The question is which biaxial strain in the (001) plane gives Ta3VO10 (Amm2) a band gap of 2.253 eV, with a tolerance of 0.005 eV. r2SCAN calculations in the unnamed code settle it. Runs are restricted to -1.6, -0.8, 0, +0.8 and +1.6 %, and the search is confined to these settings.

At 0 %, the first calculation gives 2.331 eV. The value is too high. One run gives no direction, so the next run is at +1.6 %, giving 2.252 eV. Since the result is within the tolerance, the search ends. Between the runs, interpolation puts exactly 2.253 eV at about +1.580 %.